Here's the question. At what biaxial strain in the (001) plane does the mean nearest-neighbour distance of Al5InSb6 (Pm) reach 2.680 Å, within 0.001 Å? We answer it with PBEsol calculations in VASP. Runs are possible at -1, -0.5, 0, +0.5 and +1 %. That's the full list.

Start with 0 %. It comes out at 2.676 Å.

Our value is too low. Because stretching a crystal usually moves its atoms apart, the next step is +0.5 %. It gives 2.679 Å. This one is within the tolerance. So we are finished. It took two runs.